The aim is the pressure that brings the volume per atom of RhIrO4 (Cmmm) to 10.07 Å³ within 0.03 Å³. The calculations use r2SCAN in the unnamed code. Calculations are available only at 0, 4, 8, 12 and 16 GPa.

The first run, at 0 GPa, gives 10.50 Å³.

The value so far is too high. Since pressure lowers the volume per atom, the next run used 8 GPa, which gave 10.22 Å³.

From the last two runs, a linear estimate puts the target at about 12.3 GPa. The closest available setting is 12 GPa, which gives 10.09 Å³.

The target of 10.07 Å³ is thus met within the tolerance, and the search stops here.